Which of 11 crystals of space group P4/mmm has a Debye temperature of 209 K, within 20 K? To answer this, we calculated the Debye temperature of the candidates one at a time, with rev-vdW-DF2 in CP2K.

Previous calculations provide the volume per atom for all candidates, which are summarised in the table that follows.

```
candidate  volume per atom (Å³)
Ge2TeSe                   25.42
TiMoN2                     9.86
TiNbN2                    10.23
Ge2TeS                    24.40
Ag3Au                     17.46
HfTaGe2                   19.04
TiAlC2                    10.00
Cd2TeS                    24.90
ZrNbCN                    11.83
HfTiN2                    10.63
K3BaSe2Cl                 39.60
```

Among crystals of space group P4/mmm, a larger volume per atom has generally gone together with a lower Debye temperature in earlier results, so the search was steered accordingly.

We began with TiNbN2 and obtained a Debye temperature of 748 K.

That was higher than wanted, so the search continued with Ge2TeSe, which has a larger volume per atom at 25.42 Å³. Its result was 293 K.

This is too high, so we turned next to a crystal with a larger volume per atom, namely K3BaSe2Cl, whose volume per atom is 39.60 Å³. It gave 198 K.

That matches the target of 209 K, and the search was complete.